### Searching among films that contain arsenic for a wanted ionisation energy

Among 13 films that contain arsenic, I searched for the one whose ionisation energy is 5.6 eV, with a tolerance of 0.1 eV. I calculated the ionisation energy for each candidate in turn using r2SCAN in the unnamed plane-wave code. For each candidate, the band gap is known from earlier calculations, as shown in the following table.

```
candidate               crystal structure                     film  band gap (eV)
Al2Ga2In2Sb3As3(10-10)                  –   7 Å, Sb at the surface            0.4
AlGa2AsP2(010)                          –  12 Å, As at the surface            1.4
KAg2AsO4(100)                       I-42m                    5.9 Å            1.3
Ba2CdAs2(100)                      Cmc2_1                    4.6 Å            1.3
In2AgAsSe2(100)                     I-4m2                    4.3 Å            0.6
GaInSbAs(11-20)                       R3m                    6.6 Å            0.4
Mg2As2O7(110)                        C2/m                   15.5 Å            4.3
AlGaAsN(11-20)                       P3m1                   10.6 Å            0.6
LaAs2(001)                         P2_1/c                   20.3 Å            0.4
BAs(110)                      zinc blende                   11.8 Å            0.4
In3Sb2As(010)                        Imm2                   20.7 Å            0.4
AlGa3As2P2(010)                        Cm                    3.9 Å            2.1
In5Sb2AsP2(010)                        Cm                    6.5 Å            0.7
```

For films that contain arsenic, earlier results suggest that the ionisation energy is mostly higher when the band gap is larger. I used this rule to pick candidates. My first calculation was for Mg2As2O7(110), with a result of 8.0 eV. This was too high, so I chose a crystal with a smaller band gap next: AlGa3As2P2(010), whose band gap is 2.1 eV. It gave 5.8 eV. Since the result was above the target, I moved to a smaller band gap and tried AlGa2AsP2(010) (1.4 eV), which gave 5.6 eV. This crystal is the one I was looking for, so the search ended there.